# Finding the pressure that gives Ru (hcp) a desired volume per atom

We want to find the pressure at which Ru (hcp) has a volume per atom of 13.8 Å³, to within 0.1 Å³, using GFN1-xTB calculations in tblite 0.8.0. Calculations are available only at the following settings: 0, 4, 8, 12 and 16 GPa.

The search opens with a run at 0 GPa, which gives 14.1 Å³. The value so far is too high. Since pressure lowers the volume per atom, the next setting to try is 4 GPa, which gives 13.8 Å³. With that, the target is met within the tolerance, and the search ends.